Here we have 9 sheets that contain sulfur, and we want the one whose electron affinity is 6.3 eV, within 0.1 eV. We'll compute electron affinity candidate by candidate with rev-vdW-DF2 in CP2K 2026.2.

From earlier calculations we already know the band gap for every candidate. The table lists them.

| candidate | form | band gap (eV) |
|---|---|---|
| V3ReS8 | single layer | 0.2 |
| GeSnS4 | single layer | 1.1 |
| ZrHf3SeS7 | single layer | 1.0 |
| PtSnSe3S | 2 layers | 0.6 |
| SnS | single layer | 1.6 |
| BiSBr | single layer | 1.6 |
| ZrHf3Se6S2 | single layer | 0.5 |
| BiSbS3 | single layer | 0.8 |
| TiS2 | 2 layers | 0.4 |

Looking at earlier results for sheets that contain sulfur, we see that a larger band gap usually comes with a smaller electron affinity. That tells us where to look.

The first candidate is PtSnSe3S, which gives 5.0 eV. This is too low. A crystal with a smaller band gap is next. This is TiS2, with a band gap of 0.4 eV. It gives 6.3 eV. That's within the tolerance of the target, so we have found our crystal.